**Locating the pressure that gives CdSe (wurtzite) a chosen volume per atom**

Calculations with PBE, run in CP2K, are used to find the pressure at which CdSe (wurtzite) has a volume per atom of 29.7 Å³ to within 0.1 Å³. No settings other than 0, 0.5, 1 and 1.5 GPa are available for calculation.

A first run at 1.5 GPa yields 29.1 Å³.
Current value: too low. As pressure lowers the volume per atom, the search turns to 1 GPa, which returns 29.4 Å³.
A straight line through the last two runs reaches the target at about 0.50 GPa. The nearest available setting is 0.5 GPa, which gives 29.7 Å³.
That meets the target of 29.7 Å³ within the tolerance, and the search stops after three runs.